Here, PBEsol calculations in VASP locate the pressure that gives TiS2 (I-42d) a density of 2.66 g/cm³ to within 0.01 g/cm³. Runs are possible at 0, 0.5, 1 and 1.5 GPa only.

The initial setting is 0 GPa, and the result is 2.57 g/cm³. The current value is too low. It is known that pressure raises the density. This points the search to 1 GPa, and the run there gives 2.73 g/cm³. A linear estimate from the last two runs puts the target near 0.56 GPa. The run at 0.5 GPa, the closest setting available, gives 2.66 g/cm³. The value falls within the tolerance of the target, which ends the search.